Target: a density of 4.02 g/cm³ for BaSrZr2S6 (P-6m2), within 0.01 g/cm³. Setting varied: pressure. Method: PET-OMat-S in UPET 0.3.1. The data set covers 0, 0.5, 1 and 2 GPa and no other settings.

The search begins at 0 GPa, with a result of 3.93 g/cm³. The last value was too low. It is known that pressure raises the density. The next run therefore uses 1 GPa, and the result is 4.03 g/cm³. This is close enough to 4.02 g/cm³. The search is complete. For exactly 4.02 g/cm³, interpolation between the runs gives about 0.900 GPa.